## Minimum direct gap across crystals of space group R3m: search for a target value

Goal: among 13 crystals of space group R3m, find one with a minimum direct gap of 1.663 eV within 0.100 eV. Each candidate is calculated in turn with LDA using SIESTA. From earlier calculations, each candidate has a known mean nearest-neighbour distance:

| candidate | mean nearest-neighbour distance (Å) |
|---|---|
| Mg2ZnBeTe4 | 2.60 |
| ZrHfPb2O6 | 2.11 |
| CuI | 2.56 |
| GaBAs2 | 2.17 |
| BiSb3Te5S | 2.99 |
| LiAlNCl | 2.12 |
| AlGaIn2P4 | 2.41 |
| Sc2HgTe2S2 | 2.61 |
| Zn5Se4S | 2.39 |
| Cd5Te4S | 2.67 |
| Al5Ga2Sb2As5 | 2.48 |
| ScZnGaO4 | 1.95 |
| Zn3AlInO6 | 1.93 |

For crystals of space group R3m, a larger mean nearest-neighbour distance has mostly gone with a smaller minimum direct gap in earlier results. The choice is guided by that. With AlGaIn2P4 as the starting point, the result is 0.837 eV. Too low. Turning to a smaller mean nearest-neighbour distance, the next candidate is GaBAs2 (2.17 Å), which gives 0.555 eV. Against expectation, GaBAs2 lands further from the target. Clearly mean nearest-neighbour distance alone does not decide, and the search continues. Since the result falls short of the target, Zn3AlInO6 follows, with a smaller mean nearest-neighbour distance of 1.93 Å, and yields 1.598 eV. This crystal is the one sought, matching 1.663 eV. The search ends after three runs.